Picking a crystal with a given maximum lasting d-shell moment from crystals of space group P-3m1

Which of these 9 crystals of space group P-3m1 reaches a maximum lasting d-shell moment of 0.05 μB (within 0.01 μB)? We check one candidate after another with PBEsol+DMFT calculations in w2dynamics. We relaxed the structures with r2SCAN first and then ran the calculations on them. The DMFT results are for the paramagnetic state at 600 K.

The table below lists the maximum instantaneous d-shell moment for each candidate, as found in earlier calculations.

```
candidate  max. instantaneous moment of a d shell (μB)
Ti3NO2                                           1.610
AlGa2Co2                                         1.359
In3Rh2                                           1.134
Ti3PO2                                           1.597
TiVN2                                            1.976
TiTa                                             1.660
Ti3AsO2                                          1.589
In3Ni2                                           0.953
Ti3SbO2                                          1.621
```

The choice is guided by a trend seen in earlier results for crystals of space group P-3m1: the ones with a larger maximum instantaneous d-shell moment mostly have a larger maximum lasting d-shell moment. Starting with Ti3SbO2, we get 0.31 μB. That is too high. The next candidate, AlGa2Co2, has a smaller maximum instantaneous d-shell moment (1.359 μB) and gives 0.20 μB. A straight line through the last two results puts the target at a maximum instantaneous d-shell moment of about 1.002 μB. Of the candidates left, In3Ni2 comes nearest (0.953 μB), and it gives 0.03 μB. Since that falls short, we go for a larger maximum instantaneous d-shell moment. In3Rh2, with a maximum instantaneous d-shell moment of 1.134 μB, gives 0.05 μB. This is close enough to the target of 0.05 μB, so the search ends with this crystal after four runs.